The task is to locate the thickness of a film with (100) faces for which the density of states near the Fermi level of CoNiSi2 (Pmn2_1) equals 0.59 states/eV per atom, with a tolerance of 0.01 states/eV per atom. All runs use PBE in VASP. Because the runs were restricted to 4.8, 6.3, 7.9 and 9.5 Å, intermediate settings are not considered here.

The first run, at 6.3 Å, gives 0.52 states/eV per atom. A second run at 9.5 Å serves to find the direction, as the first value is too low. This run yields 0.45 states/eV per atom. The last step went the wrong way, so the next run is made on the other side, at 4.8 Å. The result is 0.59 states/eV per atom. That value is acceptable, and the search is complete.